For Ga4SbAs3 (Cm), the question is which strain along [001] under uniaxial stress brings the mean nearest-neighbour distance to 2.4634 Å, within 0.0010 Å. Runs with N12 in VASP 6.6.1 settle it. Calculations are available only at the following settings: -1.5, 0, +1.5 and +3 %.

The first run, at +1.5 %, gives 2.4784 Å.

It helps here to recall that stretching a crystal usually moves its atoms apart. The value obtained so far is too high, so the next run uses 0 %, on the side this indicates, and yields 2.4717 Å.

A straight line through the last two runs reaches the target at about −1.9 %. The nearest setting available is −1.5 %, which gives 2.4640 Å.

The target of 2.4634 Å is thus met within the tolerance, and the search ends.